We look for the share of As replaced by P that brings the volume per atom of AlAs (zinc blende) to 21.7 Å³, to within 0.1 Å³, with PBEsol+D3 calculations run in SIESTA 5.4.2. No setting other than 0, 25, 50, 75 and 100 % can be run.

The first run, at 25 %, gives 22.3 Å³. Since one run cannot tell which way lowers the value, the next run is at 0 %, giving 23.0 Å³.

A straight line through the last two results points to roughly 46 %. We take 50 %, the nearest setting available, and get 21.7 Å³. The target is met at 50 %, with 21.7 Å³, after three runs in total.